We look for the biaxial strain in the (0001) plane that gives ScN (P6_3/mmc) an in-plane stress of 5.420 GPa, within 0.600 GPa, using LDA calculations in ABINIT. The settings that can be run are -1.5, -0.75, +0.75 and +1.5 %, and nothing in between.

A first calculation at -1.5 % yields -6.352 GPa. So far the result is too low, and it is known that more stretching needs more tensile stress. The search therefore continues with -0.75 % and obtains -3.031 GPa. Taking a straight line through the last two points, the target falls at about +1.16 %. Running at the nearest setting, +1.5 %, gives 5.321 GPa. This result lies within the tolerance, and the search ends here.